The density of states near the Fermi level of YNb6Sn6 (P6/mmm) depends on the share of Nb replaced by V. The setting at which it reaches 0.418 states/eV per atom, within 0.010 states/eV per atom, is located here by calculations with r2SCAN in VASP 6.6.1. The available settings are restricted to 0, 16.7, 66.7, 83.3 and 100 %, and no intermediate values can be computed.

A first calculation at 83.3 % yields 0.554 states/eV per atom. As the result is too high and its dependence on the setting is not yet known, a second run is carried out at 16.7 %. The value obtained is 0.420 states/eV per atom. The deviation from the target is within the tolerance, and the search ends here.